At which share of Sb replaced by As does the volume per atom of Al3GaSb3P (Amm2) reach 25.955 Å³, within 0.200 Å³? Calculations with PBE in VASP answer this. The available settings are 0, 33.3, 66.7 and 100 %, and no other values can be run.

We start at 0 %. The result is 27.562 Å³. Next comes 66.7 %, which gives 24.384 Å³. It is chosen because the first run, made at the extreme setting, gave a value that was too high, so only settings on the opposite side are left to try. A straight line through the last two runs reaches the target at about 34 %. The nearest available setting is 33.3 %, which gives 25.967 Å³. This meets the target of 25.955 Å³ within the tolerance, and the search ends.

To close, the runs are gathered in one table, kept in the order in which they were made.

```
share replaced (%)  volume per atom (Å³)
0                                 27.562
66.7                              24.384
33.3                              25.967
```